Exercise: finding a target formation energy among crystals that contain lithium

We search 10 crystals that contain lithium for a formation energy of −2.85 eV/atom, with a tolerance of 0.10 eV/atom, calculating one candidate at a time with r2SCAN in the unnamed plane-wave code. Earlier calculations have already provided the volume per atom for all the candidates, which are listed here.

| candidate | structure | volume per atom (Å³) |
|---|---|---|
| LiTaO3 | Amm2 | 12.25 |
| LiAgCl2 | R-3m | 19.22 |
| LiGa3As2Se2 | P-4m2 | 22.99 |
| LiInS2 | I-42d | 22.83 |
| LiAgF4 | P2_1/c | 12.89 |
| Li2TaNbO6 | C2 | 12.02 |
| LiScAuSn | F-43m | 18.49 |
| Li2HCl | R-3m | 13.15 |
| LiAgB2Te4 | I-4 | 23.87 |
| LiAuGe | P6_3/mmc | 16.61 |

Previous work on crystals that contain lithium shows that a larger volume per atom mostly comes with a higher formation energy, which gives us a sensible order in which to try the candidates.

For LiGa3As2Se2, the first candidate, the calculated formation energy is −0.74 eV/atom. To bring the value down, we pick a crystal with a smaller volume per atom: LiAgF4, at 12.89 Å³. This gives −1.85 eV/atom. The value lies above the target, and the next choice is therefore Li2TaNbO6, with a smaller volume per atom of 12.02 Å³. Its result is −2.81 eV/atom. That is within the tolerance, so the search ends here after three runs.